# Finding the strain along [0001] under uniaxial stress that gives InAlN2 (P3m1) the uniaxial stress we want

We want to find the strain along [0001] under uniaxial stress at which InAlN2 (P3m1) has a uniaxial stress of -6.911 GPa, give or take 0.800 GPa. To get there, we run PBE+D3(BJ) in VASP. The runs are limited to -3, -1.5, +1.5 and +3 %, with nothing in between.

The first run, at -1.5 %, gives -3.717 GPa.

The value so far is too high, and we know that more stretching needs more tensile stress. That points us to -3 %, which gives -7.084 GPa.

That's within the tolerance of the target, so we can stop here.

To hit -6.911 GPa exactly, interpolation between the runs suggests about -2.92 %.